Among 8 crystals of space group C2/m that contain tin, I searched for one with a Debye temperature of 171.45 K, within 20.00 K. The calculations used MACE-MPA-0 in MACE, one candidate per run.

Each candidate's volume per atom is known from earlier calculations, as follows:

```
candidate   volume per atom (Å³)
ZrWSn2S8                   23.28
TiSiSn2O8                  10.87
Na6CdSn2                   29.64
GeSnBi4Te8                 32.90
HfSiSn2O8                  11.33
Ba2RuSnO6                  14.57
ZrSiSn2O8                  11.49
Sr2RuSnO6                  13.27
```

The choice was guided by earlier results for crystals of space group C2/m that contain tin. In those, a larger volume per atom mostly came with a lower Debye temperature.

1. The search began with ZrSiSn2O8. That gives 606.25 K.
2. The value is too high. Next came Na6CdSn2, with a larger volume per atom of 29.64 Å³. That gives 158.58 K.

That matches the target of 171.45 K. The search ends with this crystal, after two runs.